To find a minimum direct gap of 2.4 eV, within 0.1 eV, among 14 films with (010) faces, we evaluate the candidates one at a time with r2SCAN in VASP 6.6.1.

Previous calculations fix the mean nearest-neighbour distance of every candidate. The table below gathers these results.

| candidate | crystal structure | film | mean nearest-neighbour distance (Å) |
|---|---|---|---|
| Al4Sb2AsP(010) | Cm | 4.1 Å | 2.41 |
| AlGaInP3(010) | Cm | 7.9 Å | 2.37 |
| KClO3(010) | P2_1/m | 5.6 Å | 1.72 |
| SiO2(010) | Cc | 8.7 Å | 1.57 |
| Ga2In2SbAs3(010) | Cm | 4.2 Å | 2.49 |
| ScInN2(010) | Pmc2_1 | 18.3 Å | 2.10 |
| Li5AlO4(010) | Pmmn | 9.6 Å | 1.82 |
| KTlO(010) | C2/m | 5.4 Å | 2.34 |
| MgV2O6(010) | C2/m | 6.9 Å | 1.72 |
| Al4GaSb4As(010) | Cm | 6.5 Å | 2.58 |
| LaLuY2O6(010) | Cm | 5.5 Å | 2.16 |
| MgCd3O4(010) | Amm2 | 8.6 Å | 2.03 |
| Ga3AlN4(010) | Cm | 7.9 Å | 1.87 |
| OsP2(010) | Pnnm | 8.8 Å | 2.25 |

The search draws on a trend among films with (010) faces: in earlier results, those with a larger mean nearest-neighbour distance mostly show a smaller minimum direct gap.

1. A calculation for KClO3(010), the first candidate, yields 6.3 eV.
2. Too high, so we pick a crystal with a larger mean nearest-neighbour distance. The choice is Al4GaSb4As(010), at 2.58 Å, which gives 0.6 eV.
3. The last two results, joined by a straight line, reach the target at a mean nearest-neighbour distance of about 2.31 Å. Next comes KTlO(010), the closest left at 2.34 Å, which gives 1.1 eV.
4. The value lies below the target, and MgCd3O4(010), with a smaller mean nearest-neighbour distance of 2.03 Å, comes next. The calculation yields 1.1 eV.
5. Too low, so we pick a crystal with a smaller mean nearest-neighbour distance. The choice is Li5AlO4(010), at 1.82 Å, which gives 3.7 eV.
6. The linear estimate from the two latest results points to a mean nearest-neighbour distance near 1.93 Å. The closest remaining candidate is Ga3AlN4(010), at 1.87 Å, which yields 2.3 eV.

The search therefore ends with this crystal, after six runs.